**What biaxial strain in the (0001) plane gives ZrSnSe3S (P3m1) the in-plane stress we want?**

At which biaxial strain in the (0001) plane does the in-plane stress of ZrSnSe3S (P3m1) reach -3.7 GPa, give or take 0.3 GPa? Calculations with rev-vdW-DF2 in VASP 6.6.1 can answer that. Runs are possible at -2.4, -1.2, +1.2 and +2.4 %, and at no other settings.

At +1.2 %, the first calculation comes out at 1.5 GPa. Physics gives a clear hint here, since more stretching needs more tensile stress. As the value so far is too high, the next step is -1.2 %, which yields -1.7 GPa. Drawing a straight line through the last two results puts the target near -2.7 %. We take -2.4 %, the closest setting on offer, and get -3.5 GPa. That is close enough, and the search ends.